### Finding the shear strain between [11-20] and [1-100] that gives ScB2 (P6/mmm) a chosen mean nearest-neighbour distance

Using PBEsol in the unnamed code, we search for the shear strain between [11-20] and [1-100] at which the mean nearest-neighbour distance of ScB2 (P6/mmm) comes to 2.034 Å, allowing a deviation of 0.001 Å. The setting must come from the list 0, +0.75, +1.5 and +2.25 %, as these are the only values at which a run is possible.

We begin at +2.25 % and obtain 2.023 Å. The search begins at one end of the available settings. The result lies below the target, which points the search inward. The run with +0.75 % follows and gives 2.034 Å. At +0.75 % the result, 2.034 Å, matches 2.034 Å within the tolerance. This ends the search.